**Screening crystals of space group P-4m2 for a target band gap**

Out of 10 crystals of space group P-4m2, I wanted one whose band gap came to 0.93 eV within 0.04 eV. I ran r2SCAN calculations in the unnamed plane-wave code, one candidate after another.

Each candidate's mean atomic mass was known in advance and is given here.

```
candidate   mean atomic mass (u)
Al6BiSb5                    81.6
AlBP2                       24.9
GaInAsP                     72.6
Zn2SeO                      56.4
InCuTe2                    108.4
La2Pt2BiSb                 166.5
TiW7                       166.8
GaAlSb2                     85.1
SiSn3                       96.1
ZrTaC2                      74.0
```

I relied on a trend seen in earlier results for crystals of space group P-4m2: a higher mean atomic mass mostly came with a smaller band gap. The search began with ZrTaC2, for which I got 0.00 eV. That was too low, so I took a crystal with a lower mean atomic mass next: AlBP2, with a mean atomic mass of 24.9 u. It gave 0.95 eV. With this crystal inside the tolerance, the search was complete after two runs.